The aim was to find the share of Zr replaced by Hf for which La4Zr3O12 (R-3) has a formation energy of −3.5688 eV/atom, to a tolerance of 0.0030 eV/atom. Calculations were carried out with PBEsol in Quantum ESPRESSO. Runs are available at 0, 33.3, 66.7 and 100 % and at no other settings.

The first calculation, at 66.7 %, gave −3.5851 eV/atom. The result lies below the target. To establish the trend, a second point was calculated at 100 %, giving −3.6083 eV/atom. A linear estimate based on the last two runs places the target near 43 %. We therefore calculated at 33.3 %, the closest available setting, and obtained −3.5672 eV/atom. With this value inside the tolerance, the search was concluded.